Of 13 films that contain lead, which reaches an electron affinity of 3.874 eV, within 0.040 eV? Calculations with r2SCAN in the unnamed plane-wave code answer this, one candidate at a time. The structures used here were relaxed with PBEsol in advance.

Earlier calculations provide the band gap listed below for each candidate.

```
candidate         crystal structure                    film  band gap (eV)
Sn2Pb3Te4Se(100)               I4mm                   6.7 Å           0.18
Pb2SeS(10-10)                  R-3m                   6.1 Å           0.23
Pb4TeSe2S(110)                 P4mm                  15.4 Å           0.61
Pb3TeSeS(11-20)                P3m1                  10.9 Å           0.81
SnPb4Se5(11-20)                R-3m                   8.6 Å           1.06
SiGe2Pb(11-20)                 P3m1                  10.4 Å           0.36
PbSe(110)                 rock salt                   8.7 Å           1.36
Na2PbO2(010)             P2_12_12_1                   6.8 Å           1.70
WPbS4(001)                   I4_1/a                   7.8 Å           1.14
Pb5TeSeS3(11-20)                R3m                   8.6 Å           1.45
Zn2CuPbO4(110)                    –  8 Å, Pb at the surface           0.37
Ge3Pb(11-20)                   P3m1                   4.2 Å           0.54
ZrTiPb2O6(010)                 Amm2                   4.0 Å           1.74
```

Among films that contain lead, those with a larger band gap have mostly had a smaller electron affinity in earlier results, and the search uses this. The first candidate is Zn2CuPbO4(110), with an electron affinity of 4.415 eV. The value lies above the target, so Pb3TeSeS(11-20) is chosen for its larger band gap, 0.81 eV. It yields 3.866 eV. This is within the tolerance, and the search stops at this crystal after two runs.